Our question is which of 13 crystals of space group R32 that contain oxygen has a band gap of 3.9 eV, allowing a tolerance of 0.2 eV. We calculate the band gap with HSE06@PBE in GPAW, one candidate after another. The geometry of each crystal was taken from a previous relaxation, which used PBE as its method. The table below gives the mean atomic mass of each candidate, a value we already know before the search begins.

```
candidate  mean atomic mass (u)
PbGeO3                    65.57
LaGa2BiO6                 58.33
SrZrAl2O6                 32.88
InBiO3                    74.36
KBe2BO3F2                 17.10
YAl2BiO6                  44.78
LaYAl2O6                  37.78
YAlO3                     32.78
SrY2SnO6                  48.01
LaIn2BO6                  47.54
NaLiNb2O6                 31.17
SrGeO3                    41.65
HfCdO3                    67.78
```

Earlier results for crystals of space group R32 that contain oxygen show that those with a higher mean atomic mass mostly have a smaller band gap, and we can use this to guide our choice. Our first choice is LaGa2BiO6. Its band gap turns out to be 3.5 eV. This is too low, so we next try a crystal with a lower mean atomic mass: SrY2SnO6, whose mean atomic mass is 48.01 u. It gives 2.8 eV. Contrary to the rule, SrY2SnO6 takes us further from the target. Clearly the mean atomic mass alone does not decide the outcome, so we carry on. Since the result is too low, the next candidate should have a lower mean atomic mass. LaYAl2O6, at 37.78 u, gives 6.7 eV. From a linear estimate based on the last two results, the target lies at a mean atomic mass of about 45.12 u. Among those left, YAl2BiO6 is nearest (44.78 u) and gives 3.8 eV. With this result we have found the crystal we were after, and no further calculations are needed. In total, the search for 3.9 eV took four runs.